For MgZnSe2 (R-3m), we vary the pressure and calculate the lattice parameter a with SCAN in GPAW 26.7.0 until it meets 3.7953 Å, within 0.0010 Å. Our setup supports runs at 0, 0.5, 1 and 1.5 GPa only.

Starting at 0 GPa, the calculation gives 3.8122 Å. Because pressure usually shortens the lattice parameters, a result that is too high points to 1 GPa as the next setting. That run gives 3.7952 Å. The result matches the target of 3.7953 Å within the tolerance, and the search stops after two runs.